I looked for the share of S replaced by Se that gives Cd2HgS3 (P3m1) a lattice parameter a of 4.250 Å, allowing 0.009 Å either way. The calculations use PBEsol in GPAW. The available runs cover 0, 16.7, 66.7, 83.3 and 100 % and nothing in between.

At 0 % the result is 4.133 Å. My first run used a setting at one end of the available range, and the value came out too low. That left only the settings on one side. I ran 16.7 % next, and it gave 4.162 Å. By a linear estimate from the last two runs, the target lies near 67 %. I run the closest available setting, 66.7 %, and get 4.250 Å. This result meets the target within the tolerance, and three runs were enough.